For AlAgTe2 (I-42d) I wanted the biaxial strain in the (100) plane at which the mean nearest-neighbour distance reaches 2.6783 Å, within 0.0020 Å. I searched for it with HSE06 calculations in VASP. The settings are limited to -3, -1.5, 0, +1.5 and +3 %, so any run has to use one of them.

At 0 %, the first run gave 2.6745 Å. The current value is too low. Stretching a crystal usually moves its atoms apart, so I chose +3 % as the next setting. It gave 2.6933 Å. The target is enclosed by the results at 0 % and +3 %, so the next run was at +1.5 %. That gave 2.6838 Å. No setting met the tolerance. The target of 2.6783 Å lies between the results for 0 % and +1.5 %, which are neighbouring settings, but neither result is close enough. The closer of the two is 0 %, at 2.6745 Å. A straight line between the two results reaches the target at about +0.6 %.